Search over the biaxial strain in the (010) plane for a desired density of Al4SbAs2P (Pm)

This search looks for the biaxial strain in the (010) plane that brings the density of Al4SbAs2P (Pm) to 3.700 g/cm³, with a tolerance of 0.005 g/cm³, using PBEsol calculations run in VASP. The calculations are restricted to the following settings: -2.25, -1.5, -0.75 and 0 %.

At 0 %, the starting point, the result is 3.596 g/cm³.
Because stretching a crystal usually lowers its density, a result that is too low tells us which side of the range to try next. We therefore choose -0.75 % and obtain 3.631 g/cm³.
Based on a linear estimate through the last two runs, the target should lie at about -2.23 %. At -2.25 %, the nearest available setting, the result is 3.698 g/cm³.
With 3.698 g/cm³ at -2.25 %, the target of 3.700 g/cm³ is reached within the tolerance after three runs.

The runs are gathered below in the order they were performed.

```
strain (%)  density (g/cm³)
0                     3.596
-0.75                 3.631
-2.25                 3.698
```